## Locating the biaxial strain in the (001) plane at which NaLiFe2P2 (P4mm) reaches the wanted strain normal to the plane

We look for the biaxial strain in the (001) plane that gives NaLiFe2P2 (P4mm) a strain normal to the plane of -0.5 %, to within 0.1 %, using PBEsol in GPAW 26.7.0. The setup allows runs at -1, -0.5, +0.5 and +1 % and at no other settings.

At -1 % the calculation returns 1.1 %.

The value so far is too high. Since a crystal that is stretched in a plane usually gets thinner across it, the next run moves to +0.5 %, which gives -0.5 %. This meets the target of -0.5 %, so no further runs are needed.